The task was to find the strain along [001] under uniaxial stress that brought the mean nearest-neighbour distance of Ti4Si7Ge (C2) to 2.546 Å, within 0.001 Å. Calculations were done with PET-OMat-S in UPET 0.3.1. The search was limited to the settings for which runs were possible, namely 0, +1, +2 and +3 %.

A first run at 0 % gave 2.543 Å. The value was too low. Since stretching a crystal usually moves its atoms apart, the next run used +1 %, which gave 2.546 Å. It was within the tolerance, so the search stopped there.